# Strain along [001] under uniaxial stress as a control on the density of CoSnH3 (Cmcm)

Which strain along [001] under uniaxial stress gives CoSnH3 (Cmcm) a density of 5.94 g/cm³, within 0.01 g/cm³, is the question here, and calculations with PBE+D3(BJ) in VASP settle it. Only the settings -1.5, 0, +1.5 and +3 % enter the calculations, so the answer must come from among them.

Starting at +3 %, we find 5.89 g/cm³. The current result is too low, and stretching a crystal usually lowers its density. The next run therefore uses +1.5 % and yields 5.94 g/cm³. This meets the target of 5.94 g/cm³ within the tolerance, so no further runs are needed.